# Selection of a crystal by density from crystals of space group Pnnm

Among 16 crystals of space group Pnnm, a crystal with a density of 16.516 g/cm³, within 0.500 g/cm³, was sought by calculating the density of one candidate after another with PBE in the unnamed plane-wave code.

The candidates are listed below together with their known mean atomic masses.

```
candidate	mean atomic mass (u)
K2Cd	64
Re2Sb	165
Be2Br	33
Be2Cd	43
Nb2O	67
NiSi2	38
Be2Se	32
SnC2	48
Mo2As	89
Ca2Pd	62
SnO2	50
MnO2	29
Sb2As	106
Sr2W	120
FeS2	40
Ta2N	125
```

Among crystals of space group Pnnm, a higher mean atomic mass has in earlier results mostly gone with a higher density, which served as a guide in choosing the next candidate.

Starting with SnC2, the calculation gives a density of 5.844 g/cm³. As the value is below the target, Re2Sb is chosen next for its higher mean atomic mass of 165 u, and it gives 16.178 g/cm³. This crystal is therefore the one that was sought, and the search ended there.